**A search among crystals of space group Pm for a crystal with a given formation energy**

The formation energy of 11 crystals of space group Pm is to be calculated with MACE-MPA-0+D3(BJ) in MACE, one candidate at a time, until one meets -0.356 eV/atom within 0.070 eV/atom.

The table below gives the mean nearest-neighbour distance of each candidate, taken from earlier calculations.

```
candidate      mean nearest-neighbour distance (Å)
MgZn2GaInO6                                 1.9787
In8Te2Se5S                                  2.6621
Ga3SbAs2                                    2.4852
AlGa3In4Se4S4                               2.4742
Bi2TeSeS                                    2.8883
ZnCdBi4O12                                  2.1286
Si2GeSnO8                                   1.8436
Ga2In2As3P                                  2.4690
AlGaIn3P5                                   2.4321
Sn4Se3S5                                    2.6072
HfPtSe3S                                    2.5024
```

The choice of candidates was guided by earlier results for crystals of space group Pm, in which a larger mean nearest-neighbour distance mostly came with a higher formation energy.

The first candidate is Si2GeSnO8, whose formation energy comes out as -2.311 eV/atom.

Since the result lies below the target, we turn to a crystal with a larger mean nearest-neighbour distance, namely In8Te2Se5S (2.6621 Å), which yields -0.448 eV/atom.

The value falls short of the target, so the next candidate has a larger mean nearest-neighbour distance. This is Bi2TeSeS, with 2.8883 Å, and it gives -0.365 eV/atom.

This crystal therefore meets the target of -0.356 eV/atom, which completes the search after three runs.